Goal: find one of 11 crystals that contain oxygen with a density of 8.043 g/cm³, within 0.200 g/cm³. Candidates are calculated one by one with PBE in VASP 6.6.1. The table lists the mean atomic mass of each candidate. These values are already known.

```
candidate            mean atomic mass (u)
PbCO3 (R3m)                            53
Y2CuO4 (I4/mmm)                        44
HfCoO3 (R3c)                           57
MgHg2O3 (Cmc2_1)                       79
TaNbAs2O10 (P4mm)                      42
Li4SO (P4/mmm)                         13
NaLiO (P6_3/mmc)                       15
BaSr2Ti3O9 (P4/mmm)                    40
MgCdNi4O8 (I-4m2)                      36
BaNaSnBiO6 (F-43m)                     58
RbTeSeO6 (Imma)                        43
```

In earlier results for crystals that contain oxygen, the mean atomic mass and the density mostly rise together. A higher mean atomic mass points to a higher density. This guides the search.

First candidate: PbCO3. Result: 6.364 g/cm³. Too low. We pick a candidate with a higher mean atomic mass, MgHg2O3 (79 u). The result is 8.108 g/cm³. This crystal meets the target of 8.043 g/cm³. The search ends here.